## Share of Mo replaced by Ru as a means of setting the density of WMo (Amm2)

This study identifies, by calculation, the share of Mo replaced by Ru required for the density of WMo (Amm2) to equal 15.7 g/cm³ within 0.1 g/cm³. All runs use PBEsol as implemented in GPAW. No settings other than 0, 33.3, 66.7 and 100 % were included in the calculations.

An initial run at 33.3 % yields 15.3 g/cm³. As the result lies below the target and the direction of change is not yet known, a second calculation is carried out at 100 %. It gives 16.2 g/cm³.

A linear estimate based on the last two runs places the target near 63 %. The closest setting available is 66.7 %, which yields 15.7 g/cm³. Agreement with 15.7 g/cm³ is thus achieved within the tolerance, concluding the search after three runs.

The table below collects every run reported here, in the sequence in which it was performed.

```
share replaced (%)	density (g/cm³)
33.3	15.3
100	16.2
66.7	15.7
```